## Finding the biaxial strain in the (0001) plane that gives Ge3I4Br2 (P-3m1) a target strain normal to the plane

For Ge3I4Br2 (P-3m1), find the biaxial strain in the (0001) plane that gives a strain normal to the plane of -1.667 %, to within 0.200 %. You compute each setting with rev-vdW-DF2 in VASP. You can run the calculation only at -2, -1, +1 and +2 %.

At +1 %, the first calculation yields -0.788 %. So far the result is too high. We know that a crystal that is stretched in a plane usually gets thinner across it. This tells us which side to search, and the next run uses +2 %, which gives -1.588 %. That meets the target within the tolerance. The search ends here, after two runs.